The aim of this search is to find the biaxial strain in the (010) plane at which the mean nearest-neighbour distance of AlInO3 (Imma) reaches 1.983 Å, within 0.002 Å. Each setting is checked by a calculation with PBE in GPAW. Calculations are limited to a fixed set of settings, namely -2, -1, 0, +1 and +2 %.

The initial run is made at 0 % and returns 1.961 Å. It is known that stretching a crystal usually moves its atoms apart. With the value so far too low, the workflow continues on the side this indicates and calculates +2 %, which yields 1.983 Å. This result lies within the tolerance around the target of 1.983 Å, so the search stops here after two runs.